At which biaxial strain in the (0001) plane does the minimum direct gap of GePbB2O6 (R-3) equal 5.81 eV, within 0.01 eV? Calculations with mBJ in VASP settle it. The crystal structures were relaxed beforehand with PBE. Only -1.5, -1, -0.5 and 0 % can be used. Other settings are not available for runs.

The search starts at 0 %. The result is 5.61 eV. No setting lies past the one used first. That first value was too low. The search can therefore move in one direction only. It moves to −1 %, which gives 5.75 eV. The last two runs suggest, on a straight line, a setting of about −1.43 %. The nearest available one is −1.5 %. At −1.5 %, the value is 5.81 eV. This lies within the tolerance. The search took three runs.

The runs above are summarized in the table below. They are listed in the sequence in which they were run.

```
strain (%)  minimum direct gap (eV)
0                              5.61
−1                             5.75
−1.5                           5.81
```